Here 10 crystals that contain arsenic are searched for a mean nearest-neighbour distance of 2.529 Å, within 0.007 Å, with one candidate at a time calculated by HISS+SOC in the unnamed plane-wave code. Each candidate's mean atomic mass is known beforehand and appears in the table below.

| candidate | structure | mean atomic mass (u) |
|---|---|---|
| NbAs | I4_1md | 83.9 |
| Al5Ga2InSb4As4 | P1 | 73.5 |
| Al5Ga3Sb4As4 | Cm | 70.7 |
| Al5As4P | Imm2 | 46.6 |
| AlIn3As4 | P3m1 | 83.9 |
| Al5In3Sb4As4 | Cm | 79.1 |
| Al5GaIn2Sb4As4 | P1 | 76.3 |
| In5As4P | Imm2 | 90.5 |
| Ga5As4P | Imm2 | 67.9 |
| MgAs2O6 | C2/m | 30.0 |

For crystals that contain arsenic, earlier results indicate that the mean nearest-neighbour distance is mostly larger where the mean atomic mass is higher. The search uses this as a guide. Calculated first, Al5Ga3Sb4As4 gives 2.512 Å. With the result below the target, Al5GaIn2Sb4As4 is chosen for its higher mean atomic mass of 76.3 u. It gives 2.528 Å. Since this is within the tolerance of the target value, this crystal is the one that was looked for, found after two runs.